Lattice parameter a of GaCuO2 (R-3m) as a function of share of Ga replaced by In

Calculations with Quantum ESPRESSO 7.5 at the PBEsol level are used to find the share of Ga replaced by In at which GaCuO2 (R-3m) has a lattice parameter a of 3.307 Å ± 0.020 Å. The permitted settings are 0, 33.3, 66.7 and 100 %. No other values can be requested.

Starting value: 3.075 Å at 33.3 %. Below target, direction unknown. Next run at 66.7 %: 3.186 Å.

The last step moved in the right direction but not far enough. The next run, at 100 %, gives 3.297 Å. This value meets the target within the tolerance, and the search is finished after three runs.